We ask at which biaxial strain in the (010) plane the in-plane stress of Ti2VSi3 (Amm2) reaches 1.23 GPa within 0.20 GPa, and answer this with LDA calculations in CP2K 2026.2. We compute this quantity only at -1, -0.5, +0.5 and +1 %.

The first run, at +1 %, gives 2.18 GPa.

The value so far is too high. Since more stretching needs more tensile stress, the next run uses -0.5 %, which gives -1.12 GPa.

From a linear estimate, the target lies at about +0.57 %. The nearest setting we can use is +0.5 %, and it yields 1.10 GPa.

This run satisfies the tolerance and completes the search.